# A target effective electron mass among crystals of two elements

We search among 9 crystals of two elements for one with an effective electron mass of 0.40 mₑ within 0.01 mₑ, computing one candidate at a time with MS2 in GPAW 26.7.0. We take the band gap of each candidate from earlier calculations and collect it in the table below.

```
candidate	structure	band gap (eV)
NaI	rock salt	4.49
NaH	rock salt	4.32
SrSe	rock salt	2.62
NaBr	rock salt	5.00
ZnSe	zinc blende	1.68
GaP	zinc blende	1.95
SiSn	zinc blende	0.92
GaN	zinc blende	1.60
NaCl	rock salt	5.96
```

Earlier results indicate that, among crystals of two elements, the effective electron mass is mostly larger when the band gap is larger. We let this guide the search.

The first candidate is NaI, and its effective electron mass comes out as 0.29 mₑ. To raise the result, we pick NaCl, whose band gap is larger at 5.96 eV. The calculation gives 0.41 mₑ. This crystal is the one the search looks for, and the search ends after two runs.